# Co2Pd2IrSi5 (P4mm): pressure required for a target mean nearest-neighbour distance

The task is to find the pressure that brings the mean nearest-neighbour distance of Co2Pd2IrSi5 (P4mm) to 2.441 Å, within 0.001 Å, with r2SCAN calculations in VASP. No settings other than 0, 3, 6 and 9 GPa were accessible to the calculations.

The search starts at 6 GPa, which gives 2.449 Å.

Since pressure usually brings the atoms closer together and the present value is too high, 9 GPa is the natural next setting. It yields 2.441 Å. The result meets the target of 2.441 Å within the tolerance, so the search stops here.